# Finding the share of Be replaced by Li that gives BeF2 (P3_121) the wanted maximum gap near the Fermi level

To find the share of Be replaced by Li that brings the maximum gap near the Fermi level of BeF2 (P3_121) to 7.910 eV, within a tolerance of 0.040 eV, a sequence of WC calculations was run with GPAW. All crystals were first relaxed at the PBE level, and these structures were then used throughout. In practice this question can only be addressed at 0, 5.56, 11.11 and 16.67 %, since these are the only settings at which runs are possible.

Starting at 16.67 %, one obtains 7.435 eV. A value that is too low at the very end of the range leaves only the settings on one side to be tried, and the search accordingly moved to 5.56 %, where the result was 8.000 eV. The target lies between the results at 5.56 % and 16.67 %, so the next run is made at 11.11 %, in between, and gives 7.783 eV. The search thus closed without success. Between the adjacent settings 5.56 % and 11.11 % the result passes through the target of 7.910 eV, yet neither of them lies within the tolerance. The nearer is 5.56 %, which gives 8.000 eV, and linear interpolation between the two results points to a setting of about 7.9 %.

For reference, the table below lists every run discussed so far, arranged in the sequence in which it was performed.

```
share replaced (%)  max. gap near the Fermi level (eV)
16.67                                            7.435
5.56                                             8.000
11.11                                            7.783
```